# Finding a crystal with the right elastic constant C11 among crystals that contain boron

Our goal is to find, among 14 crystals that contain boron, a crystal with an elastic constant C11 of 435.3 GPa, to within 10.0 GPa. The elastic constant C11 is calculated with PET-OMat-S in UPET 0.3.1, one candidate at a time. We start from what earlier calculations tell us about the volume per atom of each candidate:

```
candidate           volume per atom (Å³)
Nb2BP (P6_3/mmc)                    14.3
AlB2AsP2 (I-4m2)                    15.3
Pt5B4 (P6_3/mmc)                    11.8
VSnBC (P3m1)                        13.2
NaAgB2C2 (P-3m1)                     9.9
Al2BAsP2 (I-4m2)                    18.3
Hf4Mo2BN (P-3m1)                    16.1
Hf4In2BO (P-3m1)                    18.2
AlB2Sb2As (P3m1)                    20.2
DyLuIr6B4 (P6/mmm)                  13.5
Mg2CrB6 (P6/mmm)                     8.9
Al2GaTlBAs5 (R3m)                   23.1
YAg3B (Pm-3m)                       18.0
NaInB2C2 (P-3m1)                    11.1
```

For crystals that contain boron, earlier results suggest that a larger volume per atom mostly goes with a lower elastic constant C11. That tells us which candidate to try.

Starting with AlB2AsP2, the elastic constant C11 is 227.1 GPa.

This is below the target. The next crystal is Mg2CrB6, whose volume per atom of 8.9 Å³ is smaller. It gives 466.2 GPa.

Linearly, the last two results point to a volume per atom near 9.7 Å³. The closest candidate still open is NaAgB2C2 at 9.9 Å³, which gives 479.4 GPa.

With NaAgB2C2 we actually got further from the target, which the rule of thumb didn't predict. Clearly the volume per atom doesn't decide everything. Being above the target, this pointed towards a larger volume per atom, so I took NaInB2C2 next, with a volume per atom of 11.1 Å³, and got 441.0 GPa.

This is the crystal we were looking for, so the search ends here.